Selection of crystals that contain oxygen by minimum direct gap

Among 13 crystals that contain oxygen, one with a minimum direct gap of 2.860 eV, within 0.200 eV, was sought. Each candidate was calculated in turn with DD-r2SCANH in VASP. The structures used here had first been relaxed with PBEsol.

Known values of mean atomic mass for the candidates are listed below.

```
candidate           structure  mean atomic mass (u)
KTaO3        cubic perovskite                  53.6
Na2AlH4ClO4            P4/nmm                  14.7
LiTaO2               P6_3/mmc                  55.0
Li3VO4                  I-42m                  17.0
TaAgO3       cubic perovskite                  67.4
LaLuAl2O6               P-3m1                  46.4
KTaO2                P6_3/mmc                  63.0
Na2GaH4ClO4            P4/nmm                  18.3
SrTiO3                   Amm2                  36.7
Li3NbO4                 I-42m                  22.2
NaTaO2               P6_3/mmc                  59.0
LaAl2BiO6               P-3m1                  49.8
NaTaO3       cubic perovskite                  50.4
```

For crystals that contain oxygen, earlier results indicated that the minimum direct gap is mostly smaller where the mean atomic mass is higher. This was used to pick candidates.

KTaO2 was taken as the first candidate. Its minimum direct gap was 2.271 eV.

This was too low, so a crystal with a lower mean atomic mass came next: LiTaO2, with a mean atomic mass of 55.0 u. It gave 2.854 eV.

With this, the crystal matching 2.860 eV had been found, after two runs.